The objective was a band gap of 1.15 eV (tolerance 0.03 eV) for Ag2SO4 (Fddd), adjusted through the thickness of a film with (001) faces. Runs were done in SIESTA with LDA. All calculations used structures previously relaxed at the PBE level. Only the settings 6.1, 9.2, 12.3 and 15.3 Å were available for runs.

Run one was done at 9.2 Å and gave 1.42 eV. The result exceeded the target, and a single run did not show which way to go. A second run at 12.3 Å gave 1.29 eV. The result moved toward the target without reaching it. The search continued to 15.3 Å, which gave 1.15 eV. That value lay within the tolerance, and the search was closed.